This memo covers a search through 12 crystals of space group P4/mmm that contain silicon for a volume per atom of 10.7 Å³, with a tolerance of 0.4 Å³. I run LDA calculations in GPAW on one candidate at a time. Known values of the mean atomic mass for all candidates:

<table>
<tr><th>candidate</th><th>mean atomic mass (u)</th></tr>
<tr><td>Y6SiPbC2</td><td>79</td></tr>
<tr><td>Hf2Co4SiGe</td><td>87</td></tr>
<tr><td>RuSi2</td><td>52</td></tr>
<tr><td>CoNiSi2</td><td>43</td></tr>
<tr><td>Mg4SiPb</td><td>55</td></tr>
<tr><td>HfTaSi2</td><td>104</td></tr>
<tr><td>HfTiSi2</td><td>71</td></tr>
<tr><td>ZnCo2Si</td><td>53</td></tr>
<tr><td>FeSi2</td><td>37</td></tr>
<tr><td>CoRuSi2</td><td>54</td></tr>
<tr><td>VW2MoSi8</td><td>62</td></tr>
<tr><td>TaWSi4</td><td>80</td></tr>
</table>

For crystals of space group P4/mmm that contain silicon, earlier results link a higher mean atomic mass to a larger volume per atom in most cases. That guided which candidate I took.

For CoRuSi2, the first candidate, I get 11.2 Å³. That is too high, so the next candidate should have a lower mean atomic mass. I chose ZnCo2Si, whose mean atomic mass is 53 u. It gives 10.5 Å³. This crystal meets the criterion, so I stopped after two runs.